For VO2 (P4_2/mnm), we search for the thickness of a film with (100) faces that brings the work function to 5.60 eV within 0.02 eV. Each run is an r2SCAN calculation in VASP 6.6.1. All structures used here were first relaxed with LDA. We can run the calculation at 4.5, 6.8, 9.1 and 11.3 Å, and at no other setting.

Our starting point is 4.5 Å, which gives 5.37 eV. Since the first run, at the very edge of the range, fell short of the target, the search could only move one way. The run at 9.1 Å followed and returned 5.68 eV. The target lies between the results at 4.5 Å and 9.1 Å, so we try 6.8 Å, which lies between them. It gives 5.60 eV. The search stops at 6.8 Å, where the result of 5.60 eV meets the target. It took three runs in all.